Finding the strain along [001] under uniaxial stress that gives Ti3AlN (Pm-3m) the volume per atom I want

The question is at which strain along [001] under uniaxial stress the volume per atom of Ti3AlN (Pm-3m) reaches 13.652 Å³, within 0.003 Å³, and PBEsol calculations in ABINIT 10.8.3 are used to find it. The choice is restricted to 0, +1.2, +2.4 and +3.6 %, since those are the only settings at which runs can be made.

A first calculation at 0 % comes out at 13.646 Å³. Because stretching a crystal usually gives it more volume, a result that is too low points toward +1.2 %. Running that setting gives 13.653 Å³. This is close enough to 13.652 Å³: +1.2 % gives 13.653 Å³, found in two runs. Interpolated from the runs, exactly 13.652 Å³ corresponds to around +1.03 %.